Crystals of space group P31m that contain sulfur: selection of a candidate by lattice parameter a

The task is to identify which of 11 crystals of space group P31m that contain sulfur has a lattice parameter a of 5.886 Å, within 0.060 Å. The lattice parameter a is calculated with r2SCAN in VASP 6.6.1, one candidate at a time. Known values of the mean atomic mass are listed for each candidate in the table below.

<table>
<tr><th>candidate</th><th>mean atomic mass (u)</th></tr>
<tr><td>MgCd6Hg5Te6S6</td><td>110.8</td></tr>
<tr><td>Cd12Te2SeS9</td><td>82.2</td></tr>
<tr><td>Cd6TeS5</td><td>80.2</td></tr>
<tr><td>Zn6Cd6Te2SeS9</td><td>70.4</td></tr>
<tr><td>Zn3SiGe2C3S3</td><td>41.8</td></tr>
<tr><td>Zn6Cd6TeSe2S9</td><td>68.4</td></tr>
<tr><td>Al2GaAg3S6</td><td>53.3</td></tr>
<tr><td>Cd3Te2S</td><td>104.1</td></tr>
<tr><td>ZnBe5Cd3Hg3S12</td><td>59.8</td></tr>
<tr><td>Hg6TeS5</td><td>124.3</td></tr>
<tr><td>Zn6TeS5</td><td>56.7</td></tr>
</table>

Among crystals of space group P31m that contain sulfur, a higher mean atomic mass has in earlier results mostly gone with a larger lattice parameter a, and the selection is guided accordingly.

1. MgCd6Hg5Te6S6 is calculated first. Its lattice parameter a is 7.622 Å.
2. This is too high, so a crystal with a lower mean atomic mass is taken next. The choice is Zn3SiGe2C3S3, with a mean atomic mass of 41.8 u, and it gives 5.846 Å.

The search among the crystals is therefore complete, with this crystal meeting the target of 5.886 Å.